The shear modulus of crystals that contain tungsten: a search for a target value

We search among 14 crystals that contain tungsten for one whose shear modulus equals 78 GPa to within 6 GPa. Each candidate is calculated in turn, using PET-OMat-S in UPET. Before the search begins, it helps to recall the formation energy of each candidate, which earlier calculations have already provided. These values are given in the following table.

| candidate | formation energy (eV/atom) |
|---|---|
| ZrW5N6 (P-31m) | -0.462 |
| Pt3Ru3W2 (P-6m2) | -0.176 |
| WGe (WC type) | 0.237 |
| WP (WC type) | -0.416 |
| Ta2WCN2 (Pm) | -0.622 |
| VW3 (Cmmm) | -0.049 |
| Ti2TaRu4W (P4/mmm) | -0.350 |
| HfCrW2N2 (P4mm) | -0.599 |
| VCrW2N4 (P2/m) | -0.536 |
| Ta2W3CN4 (P-6m2) | -0.468 |
| AgW3 (P2/m) | 0.468 |
| TaWSi2C4 (P3m1) | 0.123 |
| TaAlW2Mo4 (R-3m) | -0.068 |
| VWN2 (P6_3/mmc) | -0.760 |

The choice of candidates is guided by what earlier results show for crystals that contain tungsten, namely that those with a higher formation energy mostly have a lower shear modulus. The first candidate is VCrW2N4, and its shear modulus comes out as 226 GPa. Being above the target, the result points toward a higher formation energy, so we calculate WGe (0.237 eV/atom) and find 78 GPa. This crystal is therefore the one the search was looking for.